We want the volume per atom of YGa5Co (P4/mmm) to be 16.028 Å³, within 0.050 Å³. The question is which pressure gives this. Calculations with r2SCAN in the unnamed code answer it. Only the following settings can be computed: 0, 1.5, 3 and 6 GPa.

The first setting is 0 GPa. The value there is 16.933 Å³. We have a value that is too high. It is known that pressure lowers the volume per atom. This points to 3 GPa as the next setting. That run gives 16.447 Å³.

A linear estimate from the last two runs gives about 5.6 GPa. The nearest available setting is 6 GPa. There we get 16.028 Å³. This meets the target of 16.028 Å³ within the tolerance. The search took three runs.

The table below lists all runs described above, in the order in which they were made.

```
pressure (GPa)  volume per atom (Å³)
0                             16.933
3                             16.447
6                             16.028
```